Picking a crystal from crystals that contain zinc by its band gap

Which of 12 crystals that contain zinc had a band gap of 2.817 eV, within 0.100 eV? To find out, we calculated the band gap of one candidate at a time, using LDA in VASP. We did not relax the structures in this step. They had already been relaxed with r2SCAN. The mean atomic mass of each candidate was known beforehand and is listed below.

```
candidate             mean atomic mass (u)
MgZn2Te2Se (Cm)                       81.5
Sc2Zn4FeGe2 (I4/mmm)                  61.4
Zn3SiGe2C3S3 (P31c)                   41.8
K4ZnAsP (R3m)                         46.8
BaZnF4 (Cmc2_1)                       46.5
Mg2ZnC3N6 (C2/m)                      19.5
ZnSb (Pbca)                           93.6
Zn2AlAgTe4 (I-42m)                    97.0
ZnS (zinc blende)                     48.7
Zn4Te2SeS (P3m1)                      78.5
V2Zn5Pt (C222)                        78.0
Zn3Si2GeP6 (C2)                       42.6
```

We used a trend seen in earlier results for crystals that contain zinc: those with a higher mean atomic mass mostly had a smaller band gap. This guided which candidate we picked. Our first calculation was for Zn3SiGe2C3S3, which gave 1.373 eV. Too low. We moved to a crystal with a lower mean atomic mass and chose Mg2ZnC3N6, at 19.5 u. Its result was 2.841 eV. Mg2ZnC3N6 met the target with 2.841 eV. This took two runs in total.